### A target Young's modulus among crystals that contain nitrogen

There are 14 crystals that contain nitrogen to choose from. We want one whose Young's modulus is 281.08 GPa, within 10.00 GPa, and we calculate one candidate at a time with SevenNet-l3i5 in SevenNet. We start from values found in earlier calculations. The following table gives the volume per atom for each candidate.

| candidate | structure | volume per atom (Å³) |
|---|---|---|
| CrW2MoN4 | Cm | 9.84 |
| CaTaNO2 | P4mm | 13.55 |
| ZrNb3C2N2 | P-3m1 | 11.54 |
| ZrMo3CN3 | P3m1 | 10.80 |
| Hf2Ti2CN3 | R-3m | 10.90 |
| ZrTi2VN4 | C2/m | 10.06 |
| YAl2InN4 | P2/m | 11.11 |
| HfVN2 | P-6m2 | 10.29 |
| TmN | rock salt | 13.92 |
| ScZr4AlN2 | P-6m2 | 17.16 |
| Sc5Ga2N7 | C2/m | 11.09 |
| La4B2NO4 | Cm | 14.56 |
| ZrTi4N5 | Immm | 10.16 |
| TiMoCN | P4/mmm | 10.00 |

For crystals that contain nitrogen, earlier results suggest a pattern. Where the volume per atom is larger, the Young's modulus is mostly lower. We let this guide the search. The first candidate is ScZr4AlN2, which gives 129.99 GPa. The value is below the target. We therefore choose CaTaNO2, which has a smaller volume per atom of 13.55 Å³, and obtain 115.65 GPa. This is a setback. CaTaNO2 lands further from the target, contrary to the rule of thumb, which shows that the volume per atom is not the only factor. We keep searching. We are below the target, so the next crystal should have a smaller volume per atom. CrW2MoN4 fits, with 9.84 Å³, and gives 324.37 GPa. Following the straight line through the last two results leads to a volume per atom near 10.61 Å³. The best match left is ZrMo3CN3, at 10.80 Å³. Its value is 288.71 GPa. The result lies within the tolerance, so we have found the crystal we wanted after four runs.